### Finding the strain along the line at right angles to a shortest lattice vector under uniaxial stress that gives BiSb3Te4Se2 (single layer) a wanted band gap

For BiSb3Te4Se2 (single layer), we look for the strain along the line at right angles to a shortest lattice vector under uniaxial stress that brings the band gap to 1.020 eV, within 0.003 eV. Each setting is calculated with HSE06, using VASP 6.6.1. These values rest on structures relaxed earlier with PBEsol. Only the following settings can be run: -0.8, 0, +0.8 and +1.6 %.

We start at -0.8 % and obtain 1.028 eV. First run: extreme setting, value too high. Only the settings on one side remain, so +0.8 % comes next. Result: 1.006 eV. From the last two results, a straight line meets the target at roughly -0.22 %. The run at 0 %, the closest available, gives 1.011 eV. Settings -0.8 % and 0 % are neighbours, and their results bracket 1.020 eV. Neither is close enough. The nearest result comes from -0.8 % (1.028 eV). Linear interpolation puts the target near -0.42 %.

For reference, here are the runs described above, listed in the order they were done.

```
strain (%)  band gap (eV)
-0.8                1.028
0.8                 1.006
0                   1.011
```